### Target band gap search in crystals that contain germanium

Using GPAW with PBE0@PBE, candidates from 10 crystals that contain germanium are calculated one by one until one has a band gap of 3.67 eV within 0.10 eV. Relaxation of the structures had been done with PBEsol ahead of these runs.

Each candidate's mean atomic mass is known in advance and listed below.

| candidate | structure | mean atomic mass (u) |
|---|---|---|
| HfSi2GeSn2N8 | Pm | 46.91 |
| Hf2GePbO6 | P4/mmm | 73.28 |
| Si2Ge3Sn | Imm2 | 65.46 |
| Si2Ge | C2/m | 42.93 |
| MgGeAs2 | I-42d | 61.69 |
| Li8GeO6 | P6_3cm | 14.94 |
| GeSnO4 | F-43m | 42.56 |
| Au2GeS3 | Cc | 93.79 |
| GeC | P6_3mc | 42.32 |
| ZrHfSiGeO8 | Pm | 41.54 |

Guiding the choice is a trend from earlier results for crystals that contain germanium: those with a higher mean atomic mass mostly have a smaller band gap. The first candidate is Si2Ge3Sn, and its band gap comes out as 1.47 eV. That is too low, so a crystal with a lower mean atomic mass is next: ZrHfSiGeO8, whose mean atomic mass is 41.54 u. It gives 5.16 eV. From the last two results, a straight line points to a mean atomic mass near 51.20 u. Running HfSi2GeSn2N8, at 46.91 u, gives 3.39 eV. Linear estimate: a mean atomic mass near 46.06 u. The closest remaining candidate is Si2Ge at 42.93 u, which yields 1.65 eV. The result for Si2Ge moved away from the target, against the rule of thumb, so mean atomic mass is not all that counts. The search goes on. Since the result falls short of the target, GeC follows, with a lower mean atomic mass of 42.32 u, and yields 3.61 eV. This crystal is the one sought, matching 3.67 eV. The search ends after five runs.